The aim is to identify, among 10 crystals that contain selenium, one with a density of 6.858 g/cm³ (within 0.100 g/cm³), calculating candidates one after another with PBEsol in VASP. Below, the candidates are listed together with their mean atomic mass, which is known beforehand.

```
candidate    structure  mean atomic mass (u)
ScBSe3            R-3c                  58.5
Mg3Te2Se          C2/m                  67.8
La4SeS3          Pm-3m                  91.3
TaAg3Te2Se2       Cmm2                 114.7
TeSe7            Pm-3m                  85.0
Ca3Te2Se         P-6m2                  75.7
MgAl2Se2S2          C2                  42.9
Cd2Sn2Te3Se       C2/m                 115.5
HfTa2PbSe8          Cm                 114.9
Pt3TeSe4S           Cm                 117.9
```

In earlier results for crystals that contain selenium, a higher mean atomic mass usually came with a higher density. Candidates were selected with this in mind. To begin, Mg3Te2Se is taken, giving a density of 4.716 g/cm³. Below target. Next is La4SeS3, chosen for its higher mean atomic mass (91.3 u), with the result 6.028 g/cm³. Joining the last two results by a straight line gives an estimated mean atomic mass of about 106.2 u, and TaAg3Te2Se2, with 114.7 u, is the closest candidate left. Its result is 6.393 g/cm³. Since the value is below the target, the next choice is Pt3TeSe4S, whose mean atomic mass is higher at 117.9 u. The result is 9.646 g/cm³. Too high. A crystal with a lower mean atomic mass is chosen, HfTa2PbSe8 (114.9 u), and gives 6.821 g/cm³. This matches 6.858 g/cm³ within the tolerance, and the search ends with this crystal.